# Finding a crystal with a target band gap among crystals of space group Imm2 that contain nitrogen

Among 13 crystals of space group Imm2 that contain nitrogen, I looked for one with a band gap of 1.375 eV (within 0.100 eV), calculating candidates one by one with r2SCAN in VASP 6.6.1. The crystal structures had been relaxed with PBEsol before these calculations.

For guidance, the table gives the known mean atomic mass of every candidate.

| candidate | mean atomic mass (u) |
|---|---|
| YScBN3 | 31 |
| In2B3N5 | 33 |
| Al2GaIn2N5 | 42 |
| LiNO2 | 13 |
| YScInN3 | 48 |
| Si3Ge3N8 | 30 |
| YScAlN3 | 34 |
| VWN2 | 66 |
| YScGaN3 | 41 |
| CrW2CN2 | 77 |
| Ta5NbC3N3 | 90 |
| Ti2Mo2CN3 | 43 |
| HfTaWN3 | 98 |

Earlier results for crystals of space group Imm2 that contain nitrogen show that those with a higher mean atomic mass mostly have a smaller band gap, and this is used to guide the choice of candidates.

Starting with CrW2CN2, the result is 0.000 eV. The value is too low. Moving to a lower mean atomic mass, the next candidate was YScGaN3, with 41 u, and it gave 1.389 eV. That matches the target of 1.375 eV, so this crystal is the one looked for.